A search of crystals of three elements for a given net spin moment per atom

Out of 10 crystals of three elements, I looked for one with a net spin moment per atom of 0.488 μB, within 0.050 μB. Each candidate was calculated in turn using LAK in VASP. The crystal structures had already been relaxed with rev-vdW-DF2 before these calculations were done.

The table below lists the density of states near the Fermi level of each candidate, taken from earlier calculations.

```json
[
  {"candidate": "CrPtS4", "structure": "P2/m", "DOS within 0.2 eV of the Fermi level (states/eV per atom)": 0.4},
  {"candidate": "Re2Te3Se", "structure": "P3m1", "DOS within 0.2 eV of the Fermi level (states/eV per atom)": 0.3},
  {"candidate": "ReMoS4", "structure": "P-6m2", "DOS within 0.2 eV of the Fermi level (states/eV per atom)": 0.3},
  {"candidate": "VPtS4", "structure": "P2/m", "DOS within 0.2 eV of the Fermi level (states/eV per atom)": 0.4},
  {"candidate": "TaCrTe4", "structure": "P2/m", "DOS within 0.2 eV of the Fermi level (states/eV per atom)": 0.2},
  {"candidate": "V2TeSe2", "structure": "R3m", "DOS within 0.2 eV of the Fermi level (states/eV per atom)": 0.9},
  {"candidate": "CrFeI4", "structure": "Cm", "DOS within 0.2 eV of the Fermi level (states/eV per atom)": 0.6},
  {"candidate": "TaFeTe4", "structure": "P2/m", "DOS within 0.2 eV of the Fermi level (states/eV per atom)": 0.5},
  {"candidate": "CrFeBr4", "structure": "Cm", "DOS within 0.2 eV of the Fermi level (states/eV per atom)": 0.6},
  {"candidate": "ReWSe4", "structure": "P-6m2", "DOS within 0.2 eV of the Fermi level (states/eV per atom)": 0.3}
]
```

Earlier results for crystals of three elements show that those with a higher density of states near the Fermi level mostly have a larger net spin moment per atom, and this was used to guide the choice of candidates.

For the first candidate, ReMoS4, the net spin moment per atom is 0.168 μB. Since the result is too low, I moved to CrPtS4, whose density of states near the Fermi level is higher at 0.4 states/eV per atom, and this gives 0.432 μB. As this is too low, a crystal with a higher density of states near the Fermi level was needed, and CrFeI4, at 0.6 states/eV per atom, gives 1.322 μB. Since the result is too high, I moved to TaFeTe4, whose density of states near the Fermi level is lower at 0.5 states/eV per atom, and this gives 0.442 μB. This lies close enough to the target of 0.488 μB, so the search ended with this crystal after four runs.